## Pressure needed for a given change in volume per atom in HfTi2NiSi4 (Pm)

The aim is to find the pressure at which HfTi2NiSi4 (Pm) has a change in volume per atom of −6.93 %, within 0.40 %. Method: PBEsol in Quantum ESPRESSO. Calculations can be done at 5, 10, 15 and 20 GPa and at no other setting.

The first run, at 5 GPa, gives −3.84 %.

Starting at the extreme setting left a value that is too high. Every remaining setting lies on one side. The next run uses 10 GPa and gives −7.19 %. Close enough to the target. Search finished after two runs.